At which pressure does the minimum direct gap of KI (rock salt) reach 4.412 eV, within 0.030 eV? Calculations with PBEsol in Quantum ESPRESSO 7.5 are used to find it. The available settings are 0, 1, 2, 3 and 4 GPa, and runs at any other setting are not possible.

Run 1, at 0 GPa: 3.890 eV.

Because the first run sat at the edge of the range and its value was too low, the search can only move in one direction. 1 GPa is next and yields 4.047 eV.

From the last two runs, a linear estimate gives roughly 3.3 GPa. The closest setting that can be used is 3 GPa. It yields 4.295 eV.

A linear estimate from the last two runs puts the target near 3.9 GPa. The next run is at 4 GPa, the closest setting available, and gives 4.399 eV.

This matches the target within tolerance. Four runs in total.

For reference, the runs described so far, in the order they were made:

| pressure (GPa) | minimum direct gap (eV) |
|---|---|
| 0 | 3.890 |
| 1 | 4.047 |
| 3 | 4.295 |
| 4 | 4.399 |